## Searching crystals of space group P4mm for a chosen shear modulus

This page tracks a search among 10 crystals of space group P4mm. The goal is a shear modulus of 15.04 GPa, give or take 2.00 GPa. Candidates are calculated one by one with PET-OMat-S in UPET 0.3.1.

The mean nearest-neighbour distance of every candidate is already known from earlier calculations. Here they are.

```
candidate      mean nearest-neighbour distance (Å)
MnFe2Ni8Pd                                    2.51
AlInCoCu                                      2.56
BaTaAl4Au4                                    2.66
Fe5Co6CuPt2                                   2.47
Al3CoNiCu                                     2.50
AlGaCo2Cu2Ru2                                 2.51
Al7Ni2Cu3Ru2                                  2.55
NaLiCu2Se2                                    2.64
Nb2CuRu                                       2.68
TiCoNiCu                                      2.49
```

In earlier results for crystals of space group P4mm, candidates whose mean nearest-neighbour distance is larger mostly have a shear modulus that is lower. We rely on this when choosing. We start with AlGaCo2Cu2Ru2. The result is 61.94 GPa. The result is above the target. The next candidate should have a larger mean nearest-neighbour distance. We take BaTaAl4Au4, whose mean nearest-neighbour distance is 2.66 Å, and get 9.38 GPa. From a linear estimate, the target sits at a mean nearest-neighbour distance of about 2.64 Å. NaLiCu2Se2 (2.64 Å) is the closest candidate left. We get 16.42 GPa. The result is close enough to the target. So this crystal is the one we wanted.